For GeSnSe2 (single layer), the share of Sn replaced by Pb is sought at which the mean nearest-neighbour distance equals 2.617 Å to within 0.001 Å. The runs are done with PBEsol in GPAW 26.7.0. Runs are available only at 0, 33.3, 66.7 and 100 %.

A first calculation at 0 % yields 2.601 Å. An end-of-range setting was used first. Its value was too low, and only one direction was left open. The next run, at 66.7 %, gave 2.617 Å. This is within the tolerance. The search ends after two runs.